Calculations with LDA in SIESTA were used to find the biaxial strain in the (0001) plane that brings the in-plane stress of Zr2InC (P6_3/mmc) to -10.019 GPa within 0.900 GPa. Within this data set, the setting takes the values -3, -1.5, +1.5 and +3 % only.

The search starts at +1.5 %, with a result of 4.325 GPa.

The result is too high. The side of the next step is fixed by the fact that more stretching needs more tensile stress, and the run at -3 % gave -9.908 GPa.

The result agrees with the target of -10.019 GPa within the tolerance, so no further runs were made.